**Finding a suitable formation energy among crystals of space group P2/m**

In this example we search 13 crystals of space group P2/m for one with a formation energy of -0.850 eV/atom, within 0.070 eV/atom. Each candidate's formation energy is calculated in turn with MACE-MPA-0+D3(BJ) in MACE.

Earlier calculations provide the following values of the mean nearest-neighbour distance for the candidates.

| candidate | mean nearest-neighbour distance (Å) |
|---|---|
| TiPtS4 | 2.41 |
| ZrSnS4 | 2.57 |
| NaSbTeSe | 2.97 |
| MgZnBr4 | 2.64 |
| ScInCu2O4 | 1.92 |
| MgZnH4O4 | 1.20 |
| InAgI2Br2 | 2.78 |
| Si2GeSnO8 | 1.83 |
| Zr2HfGeO8 | 2.02 |
| LiCu7O4 | 1.83 |
| PtSnSe2S2 | 2.48 |
| InAgI4 | 2.94 |
| GaCuI4 | 2.79 |

A helpful pattern from earlier results on crystals of space group P2/m is that a larger mean nearest-neighbour distance usually comes with a higher formation energy. We follow it when choosing.

1. The first candidate is GaCuI4. Its formation energy comes out as -0.576 eV/atom.
2. The result is above the target, so the next candidate should have a smaller mean nearest-neighbour distance. We choose MgZnBr4, with 2.64 Å, and get -1.452 eV/atom.
3. Fitting a straight line to the last two results, we expect the target near a mean nearest-neighbour distance of 2.74 Å. We try InAgI2Br2, the nearest remaining candidate at 2.78 Å, and get -0.808 eV/atom.

That falls within the tolerance, so the search among the crystals is complete.